## Data on crystals with the rock-salt structure: selection by elastic constant C12

A crystal with an elastic constant C12 of 181.34 GPa, to within 5.00 GPa, is to be found among 10 crystals with the rock-salt structure. Each candidate is calculated in turn with rSCAN in GPAW. Listed below, for each candidate, is the mean nearest-neighbour distance as obtained in earlier calculations.

\begin{tabular}{lr}
\hline
candidate & mean nearest-neighbour distance (Å) \\
\hline
TlCl & 3.20 \\
BaS & 3.22 \\
PbTe & 3.27 \\
TlBr & 3.33 \\
PbSe & 3.09 \\
TlI & 3.52 \\
RbBr & 3.46 \\
BaTe & 3.54 \\
InN & 2.32 \\
AlN & 2.02 \\
\hline
\end{tabular}

In the earlier results for crystals with the rock-salt structure, the elastic constant C12 was mostly lower for crystals whose mean nearest-neighbour distance is larger. This trend guided the order in which candidates were examined. The calculation for the first candidate, TlBr, yields 7.06 GPa. With the result too low, AlN is taken next, as its mean nearest-neighbour distance of 2.02 Å is smaller. It gives 182.42 GPa. The target of 181.34 GPa is matched within the tolerance by this crystal, and the search was closed after two runs.